The question addressed here is which of 12 crystals of space group P1 that contain oxygen reaches an effective hole mass of 0.896 mₑ, with a tolerance of 0.100 mₑ. It is answered by calculating the effective hole mass with PBEsol in VASP, candidate by candidate. The following table lists the band gap of the candidates, taken from previous calculations.

```
candidate,band gap (eV)
SiGe3As4O2,0.48
ScTiInSiO7,3.44
MgHgSi2S5O,0.74
MgZnSn6O8,0.90
BaPb2As2O8,3.17
TaNb5O15,2.66
NaCa2LiSi2H2O8,4.75
Sc2AlGa4InO12,2.64
Sc3AlGa4O12,3.08
Mg3Zn2CdO6,1.58
Y2TaNbO8,2.71
Mg3Zn2GeO6,1.44
```

Previous results for crystals of space group P1 that contain oxygen suggest that the effective hole mass is mostly larger when the band gap is larger, and the candidates are chosen accordingly.

The search begins with TaNb5O15, for which the calculated effective hole mass is 2.025 mₑ. Too high, so Mg3Zn2CdO6 is tried next, with a smaller band gap of 1.58 eV. Its result is 0.941 mₑ. With this result inside the tolerance, the crystal sought has been found after two runs.